Using UPET 0.3.1 and PET-MAD-S 1.6, the mean nearest-neighbour distance of 17 crystals that contain aluminium is calculated one candidate at a time until a value of 2.59 Å within 0.03 Å is found.

The mean atomic mass is already known for each candidate and is listed below.

```
candidate	mean atomic mass (u)
Al2InP2N (P3m1)	40.8
YScAl2N4 (R3m)	30.5
AlGa2SbAs2 (Imm2)	73.0
AlPt (P2_13)	111.0
Al4Sb3P (Pmm2)	63.0
Cs3AlF6 (Fm-3m)	54.0
Al3B2As2P3 (R3m)	34.5
GaAl3N4 (R3m)	25.8
Al4Bi2AsP (Pm)	79.0
Al7Cu (Cmmm)	31.6
Al3Ga3PN5 (P3m1)	32.6
AlGaIn2S6 (R3)	51.9
Sc3Al2N5 (R-3m)	25.9
Al6GaInAs2P6 (Cm)	42.6
AlGa5As3N3 (Pm)	53.5
TaAl5 (P6_322)	52.6
Al3Ni2 (P-3m1)	39.7
```

For crystals that contain aluminium, earlier results indicate that the mean nearest-neighbour distance is mostly larger where the mean atomic mass is higher. Candidates are chosen accordingly.

For Sc3Al2N5, the first candidate, a mean nearest-neighbour distance of 2.15 Å is obtained. As the last value lies below the target, AlGa2SbAs2, with a higher mean atomic mass of 73.0 u, follows. It yields 2.50 Å. A straight line through the last two results puts the target at a mean atomic mass of about 85.1 u. Of the remaining candidates, Al4Bi2AsP comes nearest (79.0 u) and gives 2.50 Å. With the result too low, AlPt is calculated next, as its mean atomic mass of 111.0 u is higher. The value obtained is 2.61 Å. This result is close enough to 2.59 Å, and the crystal is taken as the one sought. In total, four runs were made.